# The lattice parameter a of ZnCu2PbSe4 (I-4) as a function of pressure

For ZnCu2PbSe4 (I-4), which pressure brings the lattice parameter a to 5.644 Å, give or take 0.008 Å? We find out by running r2SCAN in the unnamed code. Only the settings 0, 2, 4 and 6 GPa can actually be computed here.

Our first calculation is at 6 GPa, and it gives 5.602 Å. The current value is too low. From physics, pressure usually shortens the lattice parameters, so the search moves on to 2 GPa. The result is 5.699 Å. The last two runs, joined by a straight line, point to roughly 4.3 GPa. We take 4 GPa, the nearest option, which gives 5.648 Å. That meets the target, so we stop after three runs.